At which strain along [0001] under uniaxial stress does the Fermi velocity of FeCoNi (P3m1) reach 2.756 ×10⁵ m/s, within 0.030 ×10⁵ m/s? This section answers the question with r2SCAN calculations in VASP. Before these calculations, the structures had been relaxed with another method, PBEsol. The runs can only be made at the following settings: -3, -1.5, 0, +1.5 and +3 %.

We start at 0 %. This gives 2.998 ×10⁵ m/s.

The value is above the target. With only one run, the direction is not yet known, so we try -3 % next, which gives 2.757 ×10⁵ m/s. Since this is close enough to 2.756 ×10⁵ m/s, the search is complete.